Locating the biaxial strain in the (001) plane that yields a desired strain normal to the plane for Co3Ni3Sn4S4 (Cm)

This section locates the biaxial strain in the (001) plane at which the calculated strain normal to the plane of Co3Ni3Sn4S4 (Cm) equals -1.37 %, within 0.20 %. All runs use PBEsol in the unnamed code. Calculations are available only at -1.6, -0.8, +0.8 and +1.6 %.

The search begins at -1.6 %, with a result of 1.58 %.

The value obtained so far is too high. It is known that a crystal that is stretched in a plane usually gets thinner across it, so the search moves to -0.8 % and obtains 0.78 %.

The last two results, joined by a straight line, meet the target at roughly +1.35 %. At +1.6 %, the nearest setting, the calculation yields -1.47 %.

The search is complete after three runs, since this value matches the target within the tolerance.